The task is to find, among 11 crystals that contain silver, a crystal with a Debye temperature of 219.6 K, to within 8.0 K. Each candidate is calculated separately with SevenNet-l3i5 in SevenNet.

For each candidate the volume per atom is already known from previous calculations, as shown below.

| candidate | structure | volume per atom (Å³) |
|---|---|---|
| Al3AgAs2Se2 | P-4m2 | 24.6 |
| AlAg2BSe4 | I-4 | 22.5 |
| CoAgP4 | P2_1/c | 15.7 |
| AlAgTe2 | R-3m | 25.3 |
| Al6CoCu2Ag | P3m1 | 15.4 |
| Al2Ni2Cu3Ag | Pmm2 | 12.8 |
| CuAgCl2 | P4/mmm | 19.8 |
| AgMo3 | Cmmm | 16.3 |
| GaAgHg2S4 | Pmn2_1 | 24.6 |
| InCdAg2 | Pmm2 | 20.2 |
| Ag3W | I4/mmm | 17.4 |

For crystals that contain silver, earlier results link a larger volume per atom to a lower Debye temperature in most cases. The choice of candidates follows this rule.

The search begins with InCdAg2, which gives 109.1 K. Since the value is below the target, the next choice is CoAgP4, whose volume per atom is smaller at 15.7 Å³. The result is 327.7 K. A straight line through the last two results puts the target at a volume per atom of about 17.9 Å³. Of those left, Ag3W comes nearest (17.4 Å³), and it gives 226.4 K. This is the crystal the search was looking for.